This search finds the strain along [100] under uniaxial stress for which the uniaxial stress of Al3GaIn2N6 (Cm) equals 5.583 GPa within 0.600 GPa. Calculations: PBEsol, VASP. Calculations exist for -2.4, -1.2, +1.2 and +2.4 % and for no other settings.

We start at −2.4 %. The result is −5.651 GPa. So far the result is too low. We know that more stretching needs more tensile stress. This points to +1.2 %, which gives 2.778 GPa. A straight line through the last two points gives about +2.4 %. The nearest available setting is +2.4 %. It yields 5.510 GPa. That is close enough to 5.583 GPa. The search stops after three runs.